Which of these 13 crystals that contain zirconium has a formation energy of -0.84 eV/atom, to within 0.10 eV/atom? We work through them one at a time with PBE in CP2K.

From earlier calculations we already know the mean nearest-neighbour distance of every candidate. Here they are:

| candidate | structure | mean nearest-neighbour distance (Å) |
|---|---|---|
| Ba2ZrSnO6 | P4/mmm | 2.284 |
| ZrAs2 | Pnma | 2.745 |
| SrZrTeO2 | P4/mmm | 2.485 |
| LaZrTaO6 | P312 | 2.060 |
| ZrVC2 | P4/mmm | 2.215 |
| ZrTiSi2Ge2 | P2 | 2.630 |
| ZrSiGe2 | Amm2 | 2.544 |
| Zr2HfSiO8 | C222 | 1.930 |
| ZrSnO4 | P-4m2 | 2.069 |
| ZrHfTi2N4 | C2/m | 2.180 |
| ZrHfSn2Pb4O12 | Amm2 | 2.146 |
| ZrTaSi2Ge2 | P2 | 2.655 |
| Zr2CO | R-3m | 2.312 |

Earlier results for crystals that contain zirconium show that those with a larger mean nearest-neighbour distance mostly have a higher formation energy. We use this to guide the choice among the candidates.

We start with ZrSnO4, which gives -2.37 eV/atom.

Too low. The next candidate is SrZrTeO2, with a larger mean nearest-neighbour distance of 2.485 Å, and it gives -2.19 eV/atom.

Below target, so we go to ZrAs2, whose mean nearest-neighbour distance is larger at 2.745 Å. Result: -0.88 eV/atom.

This is within the tolerance, so the search ends with this crystal after three runs.